Search over the biaxial strain in the (0001) plane for Si3Ge3N8 (P-6), target strain normal to the plane 0.35 %, tolerance 0.06 %. Method PET-OMat-S+D3(BJ), program UPET 0.3.1. Settings that can be run are limited to -1.5, -0.75, +0.75 and +1.5 %.

First run at -1.5 %: 0.67 %. With the value too high, +0.75 % is taken next, since a crystal that is stretched in a plane usually gets thinner across it. Obtained: -0.30 %. A straight line through the last two runs reaches the target at about -0.76 %. Nearest available setting -0.75 %: 0.32 %. That meets the target 0.35 % within tolerance. Search stopped after three runs.